For SiSe2 (CdI2 type), we searched for the biaxial strain in the (0001) plane at which the volume per atom equals 21.86 Å³ to within 0.04 Å³, using HSE06+D3 as implemented in VASP. The setting can take only the values 0, +0.75, +1.5 and +2.25 %, and no other values were available for the calculations.

We started at +1.5 %, which gives 22.09 Å³.

At this point the value is too high. It is known that stretching a crystal usually gives it more volume. Following this, we chose +0.75 %, which gives 21.84 Å³.

The result falls within the tolerance, which completes the search after two runs.